The target is a lattice parameter a of 3.8393 Å for Ta2O5 (Cmmm), within 0.0006 Å. The setting to vary is the share of Ta replaced by Nb. Each run uses PBEsol in the unnamed plane-wave code. The available settings are 0, 25, 50, 75 and 100 %, and no others.

We begin at 50 % and get 3.8359 Å. Too low, and one run gives no direction. A second run follows at 0 %. It gives 3.8394 Å.

The result is close enough to 3.8393 Å. The search ends after two runs. By interpolation, the exact value of 3.8393 Å lies at about 1.4 %.